**Finding the pressure that gives C (diamond) a chosen lattice parameter a**

We want the pressure at which C (diamond) has a lattice parameter a of 3.526 Å. A deviation of up to 0.002 Å is acceptable. The calculations use SCC-DFTB in DFTB+. Runs are available only at 0, 4, 8, 12 and 16 GPa.

The starting point is 0 GPa. There the value is 3.558 Å. At this point the value is too high. A known fact helps here: pressure usually shortens the lattice parameters. It points the search toward 8 GPa. The value for 8 GPa is 3.541 Å.

The last two runs define a straight line. That line hits the target at roughly 15.1 GPa. The run at 16 GPa, the nearest setting, gives 3.525 Å. That result is close enough to the target of 3.526 Å. The search stops here.